### Picking out one of the crystals of space group P4/mbm by its maximum zone-centre phonon frequency without LO shift

So here's the problem: of 10 crystals of space group P4/mbm, which one has a maximum zone-centre phonon frequency without LO shift of 799.1 cm⁻¹, to within 40.0 cm⁻¹? We'll compute the maximum zone-centre phonon frequency without LO shift one candidate at a time, with PET-OMAD-S in UPET 0.3.1. We start with the mean atomic mass, which is known for all of them.

```
candidate  mean atomic mass (u)
YB2C2                     26.91
WSe3                     105.19
Ta3B2                    112.89
ReWO6                     58.26
LaB2C2                    36.91
SrHfO3                    62.82
ScB2C2                    18.12
Zr2TaGe2                 101.73
Na2HCl                    20.61
Li2HCl                    12.58
```

So for crystals of space group P4/mbm, the earlier results suggest a rule: when the mean atomic mass is higher, the maximum zone-centre phonon frequency without LO shift is mostly lower. We use that to pick candidates.

So we try LaB2C2 first, and the maximum zone-centre phonon frequency without LO shift is 1285.0 cm⁻¹. We're over the target, so the next candidate should have a higher mean atomic mass. Zr2TaGe2 has 101.73 u, and it comes out at 274.2 cm⁻¹. Fitting a straight line through the last two results gives a mean atomic mass near 68.07 u. We pick SrHfO3, at 62.82 u, the nearest one left, and get 776.8 cm⁻¹. This result falls within the tolerance, which makes this crystal the one being looked for.